Calculations with PBEsol in the unnamed code are used to find the biaxial strain in the (10-10) plane at which LiNbO2 (P6_3/mmc) has a maximum zone-centre phonon frequency without LO shift of 722.72 cm⁻¹, to within 2.00 cm⁻¹. Calculations are available for -2, -1, 0, +1 and +2 % only.

The search is started at 0 %, which gives 703.98 cm⁻¹. With the value too low and only one run available, the direction is unknown. A second run is therefore made at -2 %, giving 721.97 cm⁻¹. This is within the tolerance, and the search is ended.